Calculations with MACE-MPA-0 in MACE 0.3.16 were used to find at which biaxial strain in the (001) plane the volume per atom of HfWO5 (Pmm2) came to 14.95 Å³, within 0.04 Å³. Only the settings -1, 0, +1 and +2 % were open to calculation.

A first calculation at 0 % yielded 14.70 Å³. +1 % was tried next and gave 14.95 Å³. It had been chosen because the value was too low and because stretching a crystal usually gives it more volume. The target of 14.95 Å³ was thereby met within the tolerance, and the search ended after two runs.